The task is to pick from 16 crystals of space group C2 the one whose minimum direct gap comes within 0.200 eV of 1.278 eV. Calculations with PBE in GPAW are run for one candidate at a time.

The mean atomic mass is already known for every candidate and is listed in the table below.

```
candidate,mean atomic mass (u)
Hf2GeO6,58
Sc2TaNbO8,41
Al3As2PO12,25
Ga6AsP5,54
ZrSnSe2S2,72
ZrSi2O6,27
HfSi5Ge6,63
Au2BiAsO8,67
Hf3GeO8,61
HfSi2O6,37
ZnHg2Se3,117
Ag6TeSCl2,88
Si5Ge6Pb,65
TiSi2O6,22
Pb6Te3Se2S,151
GeCO4,25
```

Earlier results for crystals of space group C2 show that mean atomic mass and minimum direct gap mostly move in opposite directions, so that a higher mean atomic mass tends to go with a smaller value of minimum direct gap. We use this to guide the choice among the candidates. We start with GeCO4, for which the calculation gives 2.540 eV. Since the result is too high, we choose Ga6AsP5, whose mean atomic mass of 54 u is higher. The calculation gives 1.373 eV. This crystal is therefore the one we were looking for.